### Finding a crystal with a target mean nearest-neighbour distance among crystals that contain indium

The aim is to find which of 11 crystals that contain indium has a mean nearest-neighbour distance of 1.955 Å within 0.030 Å. Calculations with r2SCAN+rVV10 in the unnamed plane-wave code treat the candidates one after the other.

The following table gives the known mean atomic mass of each candidate.

```
candidate	mean atomic mass (u)
InBN2 (P-3m1)	38.4
GaIn2Sb2As (P3m1)	103.0
Sc3GaInN5 (R3m)	38.9
ScZn2Al2InO8 (C2/m)	33.7
InNiSn (I4/mmm)	97.4
InB2As3 (Fmm2)	60.2
Ga3InSe3S (P3m1)	74.1
Sc4In2Sb3N3 (P3m1)	68.1
AlInBiP (R3m)	95.4
Al4In2Sb3N3 (P3m1)	62.1
InTe (I4/mmm)	121.2
```

Among crystals that contain indium, earlier results indicate that the mean atomic mass and the mean nearest-neighbour distance mostly rise together, with a higher mean atomic mass pointing to a larger mean nearest-neighbour distance. This guides the search.

We start with Sc4In2Sb3N3 and obtain a mean nearest-neighbour distance of 2.355 Å. Since the result is too high, the next candidate has a lower mean atomic mass. ScZn2Al2InO8 (33.7 u) gives 1.958 Å. This makes it the crystal sought, and the search stops here.